This section searches 11 crystals that contain sulfur for an effective electron mass of 0.44 mₑ, with a tolerance of 0.01 mₑ. Each candidate is calculated in turn with AK13 using VASP. Before these calculations, all structures were relaxed with r2SCAN. The minimum direct gap of the candidates, as obtained in earlier calculations, is summarised in the following table.

| candidate | structure | minimum direct gap (eV) |
|---|---|---|
| CdAgAuSiS4 | I-4 | 1.937 |
| ScAg2BiS4 | P2/m | 1.745 |
| BeAu2SnS4 | I-4 | 0.780 |
| NaCdAgSiS4 | I-4 | 3.216 |
| Al4Cu4Se7S | Imm2 | 1.889 |
| LiCdAgSiS4 | I-4 | 3.199 |
| CdCu2SiSeS3 | Cm | 1.814 |
| BeAg2SnS4 | I-4 | 1.929 |
| In4Cu4Se7S | Imm2 | 0.518 |
| CdCuAgSiS4 | I-4 | 1.969 |
| Lu4Cu4Se7S | Imm2 | 2.116 |

The choice of candidates is guided by earlier results for crystals that contain sulfur, in which a larger minimum direct gap mostly coincides with a larger effective electron mass.

The calculation for CdAgAuSiS4, taken first, yields 0.30 mₑ.

Because the result is too low, LiCdAgSiS4 is calculated next. Its minimum direct gap of 3.199 eV is larger, and it yields 0.44 mₑ.

The crystal therefore meets the requirement, and no further candidate is examined.